Using PBEsol in Quantum ESPRESSO 7.5, the pressure was adjusted from run to run to bring the lattice parameter a of Hf3Pt (P6_3/mmc) to 5.8660 Å, within 0.0050 Å. The available settings are limited to 0, 2.5, 5 and 10 GPa.

The first run, at 10 GPa, gives 5.8190 Å. It is known that pressure usually shortens the lattice parameters. As the value at this point was too low, 2.5 GPa was chosen next and returned 5.8902 Å. A straight line through the last two runs reaches the target at about 5.0 GPa. The nearest available setting is 5 GPa, which gives 5.8667 Å. As this is close enough to the target of 5.8660 Å, no further runs were needed.

The table below lists every run described above, in the order in which they were carried out.

\begin{tabular}{lr}
\hline
pressure (GPa) & a (Å) \\
\hline
10 & 5.8190 \\
2.5 & 5.8902 \\
5 & 5.8667 \\
\hline
\end{tabular}